The biaxial strain in the (001) plane at which PHF2 (P2_12_12_1) has a minimum direct gap of 3.364 eV (tolerance 0.009 eV) is determined from a series of TPSS calculations with VASP 6.6.1. Lattice parameters and atomic positions come from an earlier relaxation with r2SCAN+D3(BJ). Calculations are available only at -2.25, -1.5, -0.75 and 0 %.

Starting at 0 %, the value obtained is 3.423 eV. Run 1 was placed at a boundary setting and returned a value above the target. All remaining candidates lie on one side of it. The next run, at -0.75 %, returned 3.364 eV. The value of 3.364 eV at -0.75 % lies within the tolerance, and the search ends after two runs.